The aim was to find the biaxial strain in the (0001) plane for which the mean nearest-neighbour distance of HfWN2 (P-6) equals 2.1070 Å to within 0.0010 Å. To this end, PBEsol calculations were run with CP2K 2026.2. The accessible settings are restricted to 0, +0.75, +1.5 and +2.25 %, and no runs are possible at any other value.

The starting point was +1.5 %, for which 2.0995 Å was found.

So far the result is too low. It is known that stretching a crystal usually moves its atoms apart. Accordingly, +2.25 % is chosen as the next setting, and 2.1071 Å is obtained. This lies within the tolerance, and the search is ended.